To find a crystal among 12 films that contain sulfur whose ionisation energy is 4.618 eV, within 0.060 eV, we run PBEsol calculations in Quantum ESPRESSO for one candidate at a time.

Earlier calculations give the mean nearest-neighbour distance for every candidate, as listed in the following table.

| candidate | crystal structure | film | mean nearest-neighbour distance (Å) |
|---|---|---|---|
| Zn3Cd2S5(11-20) | R3m | 5.9 Å | 2.31 |
| Zn3Se2S(100) | Cmc2_1 | 11.7 Å | 2.34 |
| PbS(001) | rock salt | 14.8 Å | 2.83 |
| ZrS2(001) | P2_1/c | 9.3 Å | 2.45 |
| Rb2S3(100) | Cmc2_1 | 7.4 Å | 2.54 |
| Cd5TeSeS3(11-20) | R3m | 6.4 Å | 2.53 |
| Cd3SeS2(010) | Imm2 | 18.8 Å | 2.52 |
| Mg2SeS(11-20) | R-3m | 5.6 Å | 2.58 |
| VGaS4(110) | Cmcm | 5.6 Å | 2.14 |
| Pb4TeSe2S(100) | C2/m | 21.3 Å | 2.90 |
| Pb2SeS(11-20) | P3m1 | 8.4 Å | 2.79 |
| Zn3BeSeS3(11-20) | R3m | 5.6 Å | 2.20 |

In earlier results for films that contain sulfur, the mean nearest-neighbour distance and the ionisation energy mostly move in opposite directions, those with a larger mean nearest-neighbour distance having a lower ionisation energy. We follow this trend in choosing. A first calculation for ZrS2(001) yields an ionisation energy of 5.372 eV. The result is too high. Following the rule of thumb, we pick Pb2SeS(11-20), which has a larger mean nearest-neighbour distance of 2.79 Å, and obtain 4.477 eV. Being below the target, this points to a smaller mean nearest-neighbour distance, so we try Mg2SeS(11-20) at 2.58 Å. It yields 4.641 eV. The result agrees with 4.618 eV within the tolerance, so this is the crystal that was sought.